## Which biaxial strain in the (001) plane gives MnIn2O4 (spinel) the volume per atom we want?

At which biaxial strain in the (001) plane does the volume per atom of MnIn2O4 (spinel) reach 13.646 Å³, to within 0.020 Å³? Calculations with PBE in the unnamed code can answer that. Here the choice is restricted: a run can be set up at -1.5, -0.75, 0, +0.75 and +1.5 %, but nowhere else.

A first calculation is made at 0 %. It returns 13.560 Å³.

It is well established that stretching a crystal usually gives it more volume. Given that the current value is too low, +0.75 % is the natural next choice, and it yields 13.645 Å³.

With that, the target of 13.646 Å³ is met within the tolerance after two runs.